### Selecting from crystals of four elements by estimated Vickers hardness

The task is to find which of 9 crystals of four elements has an estimated Vickers hardness of 3.28 GPa, within 0.09 GPa. The estimated Vickers hardness is calculated for one candidate at a time, with MACE-MPA-0 in MACE. The mean nearest-neighbour distance of each candidate is known from earlier calculations. The table lists these values.

\begin{tabular}{lr}
\hline
candidate & mean nearest-neighbour distance (Å) \\
\hline
GaIn2As2P (Cm) & 2.515 \\
AlGaInSb3 (P3m1) & 2.711 \\
Ga3SbAsP (P3m1) & 2.459 \\
Al3In2As4P (Cm) & 2.471 \\
AlGaIn2Sb4 (Amm2) & 2.737 \\
AlGa3P2N2 (Cmm2) & 2.086 \\
GaIn5As2N4 (Cm) & 2.187 \\
Ga2In4AsP5 (Cm) & 2.467 \\
Al3GaIn4P8 (P3m1) & 2.442 \\
\hline
\end{tabular}

Within crystals of four elements, the estimated Vickers hardness is mostly lower where the mean nearest-neighbour distance is larger. This rule from earlier results directs the search.

Candidate 1 is AlGaIn2Sb4, with an estimated Vickers hardness of 3.13 GPa. This is below the target. The next crystal is AlGaInSb3, whose mean nearest-neighbour distance of 2.711 Å is smaller. It gives 3.33 GPa. The target of 3.28 GPa is reached within the tolerance. This crystal is the answer, found after two runs.